Screening crystals that contain arsenic for a target effective electron mass

This search covers 14 crystals that contain arsenic. The target effective electron mass is 0.075 mₑ, with a tolerance of 0.010 mₑ. One candidate at a time is calculated with PBE, using CP2K. For each candidate, earlier calculations provide the band gap. The table collects these values.

| candidate | structure | band gap (eV) |
|---|---|---|
| AlIn2AsP2 | P3m1 | 0.4 |
| Al4SbAs2P | Cm | 1.0 |
| Cs2KAsI6 | Fm-3m | 1.9 |
| Ca12As3PN4 | Pm | 1.0 |
| Al3In3SbAs2P3 | Cm | 0.5 |
| KAsS2 | R-3m | 1.0 |
| Al4As3P | I-42m | 1.6 |
| NaAsSeS | R3m | 0.9 |
| Al5Sb2As3 | R3m | 0.5 |
| Al5AsP4 | R3m | 1.4 |
| Al6Ga2As7P | Cm | 1.4 |
| Al4AsP3 | P-4m2 | 1.5 |
| TaAsO4 | Pnna | 2.7 |
| B6Sb3AsP2 | P31m | 0.3 |

Within crystals that contain arsenic, crystals with a larger band gap mostly show a larger effective electron mass. This comes from earlier results. It guides which candidate we try. NaAsSeS is the first candidate. It gives an effective electron mass of 0.177 mₑ. The value lies above the target. So the next candidate should have a smaller band gap. We take Al3In3SbAs2P3, whose band gap is 0.5 eV. The result is 0.078 mₑ. This value is close enough to 0.075 mₑ. The search is complete after two runs.